The aim here is to find the biaxial strain in the (001) plane at which SrClF (P4/nmm) has an in-plane stress of -2.12 GPa to within 0.20 GPa. We address this with PBEsol in Quantum ESPRESSO. Runs are available at -2.4, -1.2, +1.2 and +2.4 % and at no other settings.

The first run, at +1.2 %, gives 0.86 GPa. The value so far is too high. Since more stretching needs more tensile stress, the next run moved to -1.2 %, which gave -0.97 GPa. From a straight line through the last pair of results, the target should be reached near -2.7 %. The nearest setting available to us is -2.4 %, and it yields -2.05 GPa. That result lies within the tolerance, and no further runs were needed. The search took three runs in total.